### Selection of crystals that contain molybdenum by density of states near the Fermi level

For 12 crystals that contain molybdenum, the density of states near the Fermi level is calculated successively with r2SCAN+rVV10 in VASP 6.6.1 until one is found with a value of 0.64 states/eV per atom, within 0.01 states/eV per atom. The atomic positions and cell shapes were taken from earlier relaxations carried out with PBEsol.

The table below gives the mean atomic mass, known in advance, for every candidate.

```
candidate         mean atomic mass (u)
Ta3Mo2 (Fmmm)                      147
Mo2N (CdI2 type)                    69
HfRuMoN3 (I4mm)                     70
NbMo3 (P4/mmm)                      95
NbMoN2 (P3m1)                       54
HfMo2N3 (P-3m1)                     69
ZrMoN2 (P3m1)                       54
CrMoC2 (R-3m)                       43
PtMo (Pmma)                        146
Pt2Mo (Immm)                       162
TiMoN2 (R-3m)                       43
NbMoN2 (P-6m2)                      54
```

Among crystals that contain molybdenum, previous calculations indicate that a higher mean atomic mass generally accompanies a higher density of states near the Fermi level. The search is directed accordingly.

The search begins with CrMoC2, for which the calculation gives 0.41 states/eV per atom.

Because this value is below the target, the next calculation concerns PtMo, whose mean atomic mass is higher, at 146 u. It returns 0.64 states/eV per atom.

The value lies within the tolerance of the target, and the crystal sought has been identified after two runs.